Which of these 12 crystals of four elements has a Young's modulus of 92 GPa, within 20 GPa? Each candidate is calculated in turn, with PBEsol in the unnamed plane-wave code.

We start from known values. Earlier calculations give the following mean nearest-neighbour distance for the candidates:

| candidate | mean nearest-neighbour distance (Å) |
|---|---|
| TiVMoC2 (R3m) | 2.073 |
| ZnCd5Se3S3 (P3m1) | 2.513 |
| Ge3TeSeS (Cm) | 2.615 |
| BaSrPbF6 (P3m1) | 2.523 |
| YGa2InO6 (P-3m1) | 1.991 |
| NaLaPb2O6 (P4/mmm) | 2.274 |
| NaGaSnS4 (I-4) | 2.371 |
| TaVCN (P3m1) | 2.128 |
| Sr2Sb2S3O2 (C2/m) | 2.322 |
| ZrTaCN (P4/mmm) | 2.233 |
| Cd3HgTe2Se2 (P3m1) | 2.697 |
| SiGe3N4O2 (P1) | 1.735 |

Earlier data on crystals of four elements help here. Those with a larger mean nearest-neighbour distance tend to have a lower Young's modulus. So the mean nearest-neighbour distance points to the next candidate.

For YGa2InO6, the first candidate, the calculation gives 196 GPa.

The last result is too high. So a crystal with a larger mean nearest-neighbour distance is next: TaVCN, with 2.128 Å. It gives 490 GPa.

TaVCN breaks the rule of thumb. Its result lies further from the target. Other factors besides the mean nearest-neighbour distance matter. The search continues. Since the result is too high, the next candidate has a larger mean nearest-neighbour distance. This is Ge3TeSeS, with 2.615 Å. Its result: 78 GPa.

This is the crystal that was sought.